Finding the pressure that gives SiGeSn2O8 (Cmmm) a chosen volume per atom

Target: a volume per atom of 10.03 Å³ for SiGeSn2O8 (Cmmm), within 0.02 Å³, reached by adjusting the pressure. Method: PBEsol, in VASP 6.6.1. We can perform runs at 0, 2, 4 and 8 GPa, but at no other settings.

A first calculation at 0 GPa returns 10.36 Å³. Because pressure lowers the volume per atom, a result that is too high tells us which side to search next. The protocol takes 4 GPa and obtains 10.18 Å³.

Assuming a straight-line dependence through the last two runs, the target would be met at about 7.3 GPa. At 8 GPa, the nearest available setting, the result is 10.02 Å³. The deviation from the target is now within the tolerance. The search therefore ends after three runs.